Crystals that contain sulfur screened for a target mean nearest-neighbour distance

Here the question is which of 15 crystals that contain sulfur reaches a mean nearest-neighbour distance of 2.32 Å within 0.03 Å, answered by calculating one candidate at a time with PBEsol in ABINIT. Below, the candidates are listed together with their mean atomic mass, which is known beforehand.

| candidate | structure | mean atomic mass (u) |
|---|---|---|
| FeRuS4 | P2/m | 47.53 |
| Cd2SeS | P-4m2 | 83.96 |
| HgS | P6_3mc | 116.33 |
| CdPbSeS | R3m | 107.66 |
| Zn2CdS3 | I-4m2 | 56.56 |
| BeS | zinc blende | 20.54 |
| MgZn2S3 | P3m1 | 41.87 |
| VCu3S4 | P-43m | 46.23 |
| Cs2KLa3S6 | C2/m | 76.17 |
| ZrHfS4 | P-4m2 | 66.33 |
| Sr6Si2SO | C2/m | 62.99 |
| PtS | P4_2/mmc | 113.57 |
| CdZnS2 | P-4m2 | 60.48 |
| Zr3TiS8 | P-43m | 48.17 |
| Li8SO3 | Pm-3m | 11.30 |

For crystals that contain sulfur, earlier results indicate that the mean nearest-neighbour distance is mostly larger where the mean atomic mass is higher. This relation was used to choose candidates.

The first candidate is Zr3TiS8, with a calculated mean nearest-neighbour distance of 2.46 Å. The value lies above the target. The search therefore moves to BeS, whose mean atomic mass of 20.54 u is lower, and obtains 2.09 Å. From a straight line through the two most recent results, the target corresponds to a mean atomic mass of roughly 37.72 u. The nearest remaining candidate, MgZn2S3 (41.87 u), gives 2.34 Å. Hence this crystal is the one being looked for, and no further candidates need to be examined.